Selecting from crystals of three elements by minimum direct gap

We look for a crystal among 10 crystals of three elements whose minimum direct gap is 4.008 eV, to within 0.100 eV. Each candidate is calculated in turn with HSE03, using the unnamed code. Before these calculations, all structures were relaxed with PBE+D3(BJ). For all candidates, the mean atomic mass is known in advance. The values are as follows.

| candidate | mean atomic mass (u) |
|---|---|
| B4PN3 (Pmm2) | 15 |
| Al2SeS2 (P-3m1) | 39 |
| Ta2Mo2O11 (R-3m) | 49 |
| MoSeS (P3m1) | 69 |
| Y2SeS2 (P-3m1) | 64 |
| AlB3N4 (Imm2) | 14 |
| InCuBr4 (P2/m) | 83 |
| ZnSnSe2 (R3m) | 86 |
| ZrPtS4 (P2/m) | 69 |
| TaSbC2 (R3m) | 82 |

Earlier results for crystals of three elements show that those with a higher mean atomic mass mostly have a smaller minimum direct gap. This guides the choice of the next candidate.

The first candidate is ZrPtS4, and its minimum direct gap comes out as 1.486 eV. The result lies below the target. We therefore move to a lower mean atomic mass and calculate AlB3N4 (14 u), which yields 3.985 eV. This crystal is the one sought, and the search ends with two runs in total.